The aim here is to identify, among 12 crystals of space group I-4, a crystal whose band gap equals 0.630 eV within 0.100 eV. Candidates are calculated one after another with PBEsol in VASP.

Earlier calculations provide the volume per atom for every candidate, as given in the following table.

```
candidate    volume per atom (Å³)
MgAg2SnS4                  23.194
MgCuAgSiS4                 19.593
GaAgSnS4                   23.233
ZrHfNbAlO8                 10.431
MgCdPb2P4                  26.367
HfSi2SnO8                   9.694
Li2BeSnS4                  19.356
ZnCuAgSnSe4                24.144
Zn2CdHgTe4                 30.955
Tl2CuAgTe4                 32.330
Ga4As2PN                   18.587
MgZrHfPbO6                 12.698
```

The choice is guided by a trend in earlier results for crystals of space group I-4: those with a larger volume per atom mostly show a smaller band gap.

The search begins with ZnCuAgSnSe4, whose band gap is calculated to be 0.000 eV.

Since the value falls short of the target, the next candidate should have a smaller volume per atom. The choice falls on MgCuAgSiS4 (19.593 Å³), which gives 1.463 eV.

On a linear estimate, the target should be met at a volume per atom near 22.184 Å³. MgAg2SnS4, with a volume per atom of 23.194 Å³, is the nearest of the remaining crystals and gives 0.692 eV.

With this value, the crystal meets the target of 0.630 eV and the search is complete after three runs.